Calculations with Tersoff in LAMMPS 22 Jul 2025 serve to determine the biaxial strain in the (001) plane at which SiGe9 (I-4m2) reaches a density of 5.24 g/cm³, within 0.02 g/cm³. The accessible settings are limited to -2.4, -1.2, 0, +1.2 and +2.4 %, and no intermediate values can be run.

A first run at 0 % yields 5.07 g/cm³. At this stage the value is too low. Given that stretching a crystal usually lowers its density, -1.2 % is the setting to try next, and it gives 5.15 g/cm³. A straight line through the last two runs reaches the target at about -2.5 %. The nearest available setting is -2.4 %, which gives 5.23 g/cm³. Here the result falls within the tolerance, which concludes the search.